Finding a crystal with a chosen electron affinity among films that contain tellurium

Which of 9 films that contain tellurium has an electron affinity of 2.82 eV, within 0.04 eV? I calculate the electron affinity candidate by candidate with HSE06@PBE in GPAW. Before these calculations, I had relaxed the crystal structures with PBEsol. Known values of the band gap, from earlier calculations, for each candidate:

```
candidate        crystal structure                    film  band gap (eV)
PbTe(110)                rock salt                   4.6 Å           1.50
Ge3Te2S(010)                    Cm                   6.1 Å           0.81
Bi3SbTe3S3(010)                 Cm                   4.2 Å           2.40
GeSnTeSe(110)                 P4mm                  11.8 Å           0.84
Pb5TeSe4(100)                 C2/m                  12.6 Å           1.10
MgZnTe2(11-20)                P3m1                   8.8 Å           3.07
Cd2TeSe(110)                     –  9 Å, Se at the surface           1.84
Ge2SnTe2Se(010)                 Cm                   4.2 Å           0.91
MgTe(11-20)               wurtzite                   6.8 Å           3.46
```

Among films that contain tellurium, a larger band gap has mostly gone with a smaller electron affinity in earlier results. I let this guide my choice.

1. Run 1: Bi3SbTe3S3(010), with an electron affinity of 3.19 eV.
2. Since the result exceeds the target, I choose MgZnTe2(11-20), with a larger band gap of 3.07 eV. It yields 3.01 eV.
3. Too high. The next candidate has a larger band gap: MgTe(11-20) (3.46 eV). The result is 2.81 eV.

This crystal is the one I was looking for, so the search ends here.